The question addressed was at what volume per atom the pressure of Re (diamond) would be −17.4 GPa, with a tolerance of 2.0 GPa. It was answered by a series of LDA calculations in the unnamed plane-wave code. Only the settings 19.784, 20.644, 22.365, 23.225 and 24.085 Å³ were accessible to the calculations.

The first run, at 23.225 Å³, gave −13.1 GPa. The current value was too high, and because a smaller volume means a higher pressure, the search turned to the side this implied. At 24.085 Å³ the result was −17.9 GPa. As this was within the tolerance, the search stopped at that point. Exactly −17.4 GPa would be reached, by interpolation between the runs, at about 23.995 Å³.